## Setting the biaxial strain in the (0001) plane to reach a chosen density in GeTe (R3m)

The aim is to find the biaxial strain in the (0001) plane that gives GeTe (R3m) a density of 6.55 g/cm³, to within 0.01 g/cm³. We run calculations with LDA in CP2K 2026.2 to find it. Only the following settings are possible for the runs: -2.4, -1.6, -0.8 and 0 %.

We begin with a run at 0 %. It gives 6.39 g/cm³. It is known that stretching a crystal usually lowers its density. The current value is too low, so the next setting was -0.8 %. This run gave 6.44 g/cm³. The last two runs give a linear estimate of about -2.56 %. The nearest available setting is -2.4 %. It gives 6.55 g/cm³. This result is within the tolerance. The search took three runs in total.

The table below lists all runs in the order they were made.

```
strain (%),density (g/cm³)
0,6.39
-0.8,6.44
-2.4,6.55
```